### A target density among crystals of space group P-62m

Which of 9 crystals of space group P-62m has a density of 10.059 g/cm³, within 0.100 g/cm³? The density is calculated for one candidate at a time with PBE in CP2K 2026.2. The following table shows each candidate with its known mean atomic mass.

| candidate | mean atomic mass (u) |
|---|---|
| Re3P2S3 | 90 |
| Ti3Co3Si2Ge | 50 |
| TiReSi | 87 |
| Hf3Fe3Ge2Pb | 117 |
| PdPtP | 111 |
| PdWGe | 121 |
| PdIrSi | 109 |
| Ta4Ru2C3N3 | 84 |
| Re3As2S3 | 101 |

For crystals of space group P-62m, earlier results give a useful rule: when the mean atomic mass is higher, the density is mostly higher too. The choice below follows this rule.

First, Hf3Fe3Ge2Pb is calculated. The result is a density of 11.760 g/cm³.

This is too high, so the next candidate should have a lower mean atomic mass. We take Re3As2S3, whose mean atomic mass is 101 u. It gives 10.213 g/cm³.

The result is above the target. The next choice is a crystal with a lower mean atomic mass: TiReSi, at 87 u. It gives 10.046 g/cm³.

This crystal meets the target of 10.059 g/cm³ within the tolerance. The search ends here, after three runs.